## Minimum direct gap of Ba2TiSnO6 (P4/mmm) as a function of biaxial strain in the (110) plane

The biaxial strain in the (110) plane is varied until the minimum direct gap of Ba2TiSnO6 (P4/mmm) equals 3.276 eV to within 0.006 eV. Each run is a calculation with r2SCAN in VASP. Runs can be carried out at -2, -1, 0, +1 and +2 % only.

The first run, at +1 %, gives 3.155 eV. This is too low. Since a single run does not show in which direction to move, a second run is made at 0 %, giving 3.258 eV. Moving in the same direction as before, the next run is made at -1 %. It gives 3.274 eV. As this lies within the tolerance, the search terminates here.